For NaBr (rock salt), I want the strain along [001] under uniaxial stress that puts the volume per atom at 28.32 Å³, within 0.03 Å³. The runs use PBE in CP2K. Runs were possible only at 0, +1, +2 and +3 %, so the answer is limited to these settings.

At 0 %, the first result is 27.94 Å³. So far the result is too low, and stretching a crystal usually gives it more volume. I therefore tried +1 % next and got 28.13 Å³.

From a straight line through the last two points, the target should lie at about +2.0 %. The closest setting I can use is +2 %, and it gives 28.32 Å³. This is within the tolerance, so I stopped after three runs.